# Picking one of the crystals of space group P3m1 that contain phosphorus by its density

Among 12 crystals of space group P3m1 that contain phosphorus, we want one whose density is 3.7 g/cm³, within 0.1 g/cm³. The density comes from SevenNet-l3i5 calculations in SevenNet 0.13.0, one crystal at a time. The mean atomic mass of each candidate is already known. It is listed below.

```
candidate     mean atomic mass (u)
Al2GaInAs2P2                 56.29
AlGa5P6                      46.79
In6As5P                      91.21
Mg2CdAsP                     53.38
In3As2P                      87.55
Al2GaAs2P                    50.75
In2AsP                       83.88
In2SbP                       95.59
Al2AsP                       39.96
Ga2AsP                       61.34
AlBP2                        24.93
GaInSbP                      84.32
```

Earlier results for crystals of space group P3m1 that contain phosphorus show a pattern. Those with a higher mean atomic mass mostly have a higher density. This guides our choice.

We start with Al2GaInAs2P2. Its density comes out as 4.0 g/cm³. Too high. We move to a lower mean atomic mass and choose AlGa5P6, whose mean atomic mass is 46.79 u. The result is 3.7 g/cm³. This is the crystal we were looking for.